The question addressed here is the pressure needed for the lattice parameter c of Y2InN3 (P-3m1) to reach 7.971 Å within 0.010 Å. It is answered by r2SCAN calculations run in the unnamed plane-wave code. Calculations are available only at 0, 5, 10 and 15 GPa.

The first run, at 0 GPa, gives 8.189 Å. It is known that pressure usually shortens the lattice parameters. Given a result that is too high, the search continued with 10 GPa, which gave 8.039 Å. A linear estimate from the last two runs places the target near 14.5 GPa. The closest setting that can be used is 15 GPa, and it yields 7.974 Å. This meets the target 7.971 Å within the tolerance, and no further run is needed.